### Screening crystals of three elements for a chosen effective hole mass

The task is to find which of 13 crystals of three elements has an effective hole mass of 0.892 mₑ, within 0.040 mₑ. The effective hole mass is calculated one candidate at a time with PBEsol in the unnamed plane-wave code.

From earlier calculations, the minimum direct gap of each candidate is already known:

| candidate | minimum direct gap (eV) |
|---|---|
| Zn5Cd2Te7 (R3m) | 0.83 |
| ZnIn2Te4 (I-4) | 0.87 |
| TiCdN2 (P3m1) | 0.68 |
| LiGaTe2 (I-42d) | 1.74 |
| Th2TeN2 (I4/mmm) | 1.51 |
| K3I2Cl (P-3m1) | 3.78 |
| Hf2GeN4 (P-3m1) | 0.61 |
| Ga2BP3 (Imm2) | 1.03 |
| Li4HN (I4_1/a) | 2.32 |
| Cd2SeS (R3m) | 0.63 |
| LaGaO3 (R-3c) | 3.84 |
| Ba4CaO5 (I4/m) | 2.04 |
| Ti3Pb2O8 (C2/m) | 1.72 |

Earlier results for crystals of three elements show that those with a larger minimum direct gap mostly have a larger effective hole mass. That gives a sensible way to choose which candidate to try. I started with LiGaTe2, which gives 0.323 mₑ. Since the value falls short, the next candidate is Li4HN, whose minimum direct gap of 2.32 eV is larger. The result is 2.448 mₑ. From a linear estimate based on the last two results, a minimum direct gap of about 1.90 eV is needed. Among the remaining crystals Ba4CaO5, at 2.04 eV, is nearest to that. It gives 0.924 mₑ. This is close enough to the target of 0.892 mₑ, so the search ends here, after three runs.